Tuning the mean nearest-neighbour distance of CaFe2AsP (I4mm) by strain along [100] under uniaxial stress

To establish the strain along [100] under uniaxial stress at which the mean nearest-neighbour distance of CaFe2AsP (I4mm) equaled 2.374 Å to within 0.001 Å, a series of PBEsol calculations was run in GPAW. Only the settings -3, -2, -1 and 0 % were available for the calculations.

The starting point was 0 %, with a result of 2.378 Å.

It is known that stretching a crystal usually moves its atoms apart. As the current value was too high, -2 % was tried next and yielded 2.366 Å.

A straight line through the last two runs reached the target at about -0.7 %. The nearest available setting, -1 %, gave 2.372 Å.

The search ended without a match. The neighbouring settings -1 % and 0 % bracketed the target of 2.374 Å, yet both results were outside the tolerance. -1 % came closest, at 2.372 Å, and a straight line between the two results reached the target at roughly -0.7 %.